### Finding the pressure that gives SnAs (rock salt) a target Poisson's ratio

For SnAs (rock salt), I need the pressure that brings the Poisson's ratio to 0.2908, within 0.0010. The runs use PBEsol in VASP. The available settings are 0, 1, 2, 3 and 4 GPa, and nothing in between.

Starting point 4 GPa. Result: 0.3166. Since the first run sat at an extreme setting and gave too high a value, only one direction is left to search. The next run used 2 GPa. It gave 0.3044. A straight line through the last two runs reaches the target at about −0.2 GPa. The nearest setting available is 0 GPa, which gives 0.2901. That is within the tolerance, so I stop here.